Finding the biaxial strain in the (110) plane that gives Na3CuO3 (P4_2/mnm) a chosen in-plane stress

This search looks for the biaxial strain in the (110) plane that gives Na3CuO3 (P4_2/mnm) an in-plane stress of 1.466 GPa. The tolerance is 0.200 GPa. Each run uses SevenNet-0 in SevenNet. The search is limited to -1.5, -0.75, +0.75 and +1.5 %. Runs cannot be made at any other setting.

At −0.75 %, the first calculation gives −0.888 GPa.

The value so far is too low. It is known that more stretching needs more tensile stress. The next setting is therefore +0.75 %. It gives 0.806 GPa.

The last two runs define a straight line. It meets the target near +1.33 %. The run is made at +1.5 %, the nearest setting, and gives 1.557 GPa.

This lies within the tolerance. The search took three runs.